# Finding a crystal with a given bulk modulus among crystals that contain phosphorus

This record follows a search through 14 crystals that contain phosphorus for a bulk modulus of 67.36 GPa, within 4.00 GPa. Each candidate is calculated in turn with SevenNet-0, using SevenNet. The table below lists the volume per atom of each candidate, taken from earlier calculations.

```
candidate,structure,volume per atom (Å³)
In2AsP,Pmm2,27.86
CdGeP2,I-42d,23.19
TaNb2P3,P-3m1,16.28
Li2Fe2AsP,P4mm,14.48
In2AsP,Pmn2_1,27.80
TaWMo2P4,Cm,14.89
Al2PN,R3m,14.85
GaIn2As2P,I-4m2,26.43
Ga7As2P3N2,Cm,18.89
Ga3In3As5P,P1,25.97
Al2In4SbAs4P,P1,27.87
In2CuPSe2,I-4m2,25.70
CaLi2MgP2O8,P-3,10.74
Al5SbAs2P2,R3m,23.39
```

We rely on a trend seen in earlier results for crystals that contain phosphorus. Those with a larger volume per atom mostly have a lower bulk modulus. First we calculate Al2In4SbAs4P, which gives 49.48 GPa. The value lies below the target. The next candidate, In2CuPSe2, has a smaller volume per atom of 25.70 Å³ and yields 53.05 GPa. A straight line through the last two results puts the target at a volume per atom of about 17.00 Å³. Of the remaining candidates, TaNb2P3 comes nearest (16.28 Å³), and it gives 155.02 GPa. A straight line through the two latest results meets the target at a volume per atom of about 24.38 Å³, so the next candidate is Al5SbAs2P2, at 23.39 Å³. It yields 70.65 GPa. This crystal is the one the search was for. It took four runs to find it.